Searching crystals of space group R3 for a target mean nearest-neighbour distance

This page follows a search among 12 crystals of space group R3 for a mean nearest-neighbour distance of 2.43 Å, within 0.02 Å. Each candidate gets its own PBEsol calculation in GPAW. We start from the mean atomic mass, already known for all candidates:

```
candidate      mean atomic mass (u)
Zn2SiSnO6                      37.4
Al2SiSnO6                      29.7
Li2WSnS6                       50.9
TiZn2SnO6                      39.3
ZnCdSi2Se6                     70.8
Cd2SiGeO6                      42.2
ScAl3O6                        22.2
SrAl3Ge3Pb2H3                  67.0
Ru4Ge3Sn                       92.6
VAl2BiO6                       41.0
ZrTiZn2O6                      36.6
HfTiCd2O6                      54.7
```

The choice of candidates follows earlier results for crystals of space group R3, in which those with a higher mean atomic mass mostly show a larger mean nearest-neighbour distance.

We start with SrAl3Ge3Pb2H3, which gives 2.11 Å. The result is too low. Next comes Ru4Ge3Sn, whose mean atomic mass is higher at 92.6 u, and it yields 2.49 Å. The result is too high. Next comes ZnCdSi2Se6, whose mean atomic mass is lower at 70.8 u, and it yields 2.42 Å. The search therefore ends with this crystal as the one we are looking for.